We're looking through 11 crystals of three elements for a formation energy of −2.1995 eV/atom, with a tolerance of 0.0800 eV/atom. The formation energy of each candidate is calculated with PBE in the unnamed plane-wave code as we go. Earlier calculations have the mean nearest-neighbour distance for all the candidates, listed below.

<table>
<tr><th>candidate</th><th>structure</th><th>mean nearest-neighbour distance (Å)</th></tr>
<tr><td>Na3PO4</td><td>I-42m</td><td>1.85</td></tr>
<tr><td>LaCrSb3</td><td>Pbcm</td><td>2.92</td></tr>
<tr><td>YGa3O6</td><td>R3</td><td>1.98</td></tr>
<tr><td>MgCuO2</td><td>Cm</td><td>1.96</td></tr>
<tr><td>Al2CoNi</td><td>P4/mmm</td><td>2.48</td></tr>
<tr><td>AuHgSn8</td><td>C222</td><td>2.93</td></tr>
<tr><td>HfWO4</td><td>P-1</td><td>2.06</td></tr>
<tr><td>Na3AuI4</td><td>R-3m</td><td>3.18</td></tr>
<tr><td>MnNi2Sb</td><td>Heusler</td><td>2.63</td></tr>
<tr><td>YScSn</td><td>I4/mmm</td><td>3.11</td></tr>
<tr><td>Pb7SeS6</td><td>C2/m</td><td>3.00</td></tr>
</table>

Here is what guides the choice: among crystals of three elements, a larger mean nearest-neighbour distance mostly goes with a higher formation energy, going by earlier results.

The first candidate is LaCrSb3, and it gives −0.4927 eV/atom. The result exceeds the target, and the search turns to a smaller mean nearest-neighbour distance. The choice is MgCuO2, at 1.96 Å, which yields −1.4594 eV/atom. That is too high, so a crystal with a smaller mean nearest-neighbour distance comes next: Na3PO4, with a mean nearest-neighbour distance of 1.85 Å. It gives −2.1464 eV/atom. So this is the crystal we were looking for.